Using PBEsol in VASP 6.6.1, I searched for the biaxial strain in the (001) plane at which Mg5CdO6 (C2/m) has a minimum direct gap of 2.75 eV, within 0.01 eV. My runs can be set up at -0.75, 0, +0.75 and +1.5 % and nowhere else.

My first run was at 0 %, and the result is 2.87 eV.

The value is too high. With a single run the direction is not yet clear, so I tried +0.75 % next, which gives 2.79 eV.

The change went the right way but fell short. Going further, to +1.5 %, gives 2.72 eV.

The target of 2.75 eV lies between the results for +0.75 % and +1.5 %, two neighbouring settings, but neither result is within the tolerance. The closer of the two is +1.5 %, with 2.72 eV. A straight line between the two results reaches 2.75 eV at about +1.18 %.